The target here is a density of 7.421 g/cm³ for CdTe (rock salt), accepted within 0.010 g/cm³. Runs at different values of the biaxial strain in the (110) plane are calculated with PBEsol in VASP until one meets it. Runs are available only at the following settings: -1.5, -0.75, 0, +0.75 and +1.5 %.

The starting point is 0 %, and the result there is 7.363 g/cm³. A result that is too low can be corrected with a known relation, namely that stretching a crystal usually lowers its density. Following it, the search continues at -0.75 %, which gives 7.418 g/cm³. The search is complete after two runs, because this value is within the tolerance.